At which biaxial strain in the (110) plane does the mean nearest-neighbour distance of HfWO4 (P4/mmm) reach 2.169 Å, within 0.002 Å? Calculations with PBE in SIESTA answer this. Only the settings 0, +1, +2 and +3 % are available for calculation.

The first run, at +2 %, gives 2.181 Å.

So far the result is too high, and physics points the way: stretching a crystal usually moves its atoms apart. The search therefore tries +1 % and obtains 2.170 Å. The value falls inside the tolerance around the target, which ends the search after two runs.